This section asks what biaxial strain in the (001) plane brings the mean nearest-neighbour distance of GaInN2 (Pmn2_1) to 2.0257 Å. A tolerance of 0.0020 Å applies, and the calculations use PET-OMat-S in UPET 0.3.1. No settings other than -2, -1, 0, +1 and +2 % can be run.

At 0 %, the first calculation gives 2.0129 Å.
The value so far is too low. It is known that stretching a crystal usually moves its atoms apart. The next run therefore uses +1 %, which gives 2.0221 Å.
The value moved toward the target but did not reach it. A run further along, at +2 %, gives 2.0313 Å.
The settings +1 % and +2 % are neighbours, and their results enclose the target of 2.0257 Å. Both fall outside the tolerance. Of the two, +1 % is closer, with 2.0221 Å. The target would be reached at about +1.4 % on a straight line between them.